Target: a density of 7.775 g/cm³, within 0.300 g/cm³, among 13 crystals of space group C2/m that contain molybdenum. Candidates were calculated one by one with EAM in LAMMPS.

The mean atomic mass is already known for each candidate:

```
candidate  mean atomic mass (u)
AgMo7                      97.4
W6Mo                      171.3
W4Mo3                     146.2
Ti2CuMo9                   85.2
WMo4                      113.5
WMo2                      125.2
WMo                       139.9
Ti3Mo4                     75.3
W3Mo4                     133.6
Zr4Fe3Mo5                  84.3
TaW2Mo2                   148.1
Ti3Mo5                     77.9
W2Mo5                     121.1
```

For crystals of space group C2/m that contain molybdenum, earlier results show that a higher mean atomic mass mostly goes with a higher density. The choice of candidate follows this.

First up is W3Mo4: its density comes out at 14.018 g/cm³. The value is too high, so the next candidate, Ti3Mo4, has a lower mean atomic mass (75.3 u). It yields 7.608 g/cm³. That identifies the crystal sought, and no further candidates are needed.